### A search of crystals of four elements for a given Young's modulus

Goal: a Young's modulus of 154.0 GPa, within 10.0 GPa, among 10 crystals of four elements. Candidates are run singly with PET-OMat-S in UPET. Earlier calculations provide the following mean nearest-neighbour distances for the candidates.

| candidate | mean nearest-neighbour distance (Å) |
|---|---|
| PtGe2Te2Se (Imm2) | 2.597 |
| LiFe6SiGe3 (R3m) | 2.440 |
| CrW2MoN4 (P3m1) | 2.136 |
| AlIn4Sb2P3 (R3m) | 2.611 |
| Zr2TiMoN4 (P3m1) | 2.234 |
| Al8GaInAs10 (Cm) | 2.487 |
| Ba2VBiO6 (I4/m) | 2.149 |
| CoNiPd2Pt2 (P4mm) | 2.620 |
| MnFe2Co3P3 (Amm2) | 2.220 |
| YIr2ReSi2 (Cmmm) | 2.570 |

Earlier results for crystals of four elements mostly pair a larger mean nearest-neighbour distance with a lower Young's modulus. The next candidate is chosen on that basis.

First run: CrW2MoN4, giving 449.9 GPa.

The value is too high. PtGe2Te2Se, whose mean nearest-neighbour distance is larger at 2.597 Å, gives 46.2 GPa.

Linear estimate: mean nearest-neighbour distance near 2.474 Å. The nearest remaining candidate, Al8GaInAs10 at 2.487 Å, gives 94.7 GPa.

To raise the value, LiFe6SiGe3 (mean nearest-neighbour distance 2.440 Å, so smaller) is tried: 161.0 GPa.

That meets the target within the tolerance. This crystal is the one sought, and the search ends here.